We sought the biaxial strain in the (001) plane at which the density of Li2AlGaO4 (C2/m) reached 4.23 g/cm³ to within 0.01 g/cm³, using PBE+D3 calculations in CP2K. The search was limited to the settings for which runs were possible, namely -1, 0, +1 and +2 %.

We started at 0 %, which gave 4.25 g/cm³. The result so far was too high. It is known that stretching a crystal usually lowers its density, so +2 % was chosen next and gave 4.13 g/cm³. The target lay between the results at 0 % and +2 %, so the next run was at +1 %, between them. It gave 4.19 g/cm³. The search ended without a match. 0 % and +1 % were adjacent settings whose results bracketed 4.23 g/cm³, yet both fell outside the tolerance. 0 % came closest with 4.25 g/cm³. Linear interpolation put the target at roughly +0.3 %.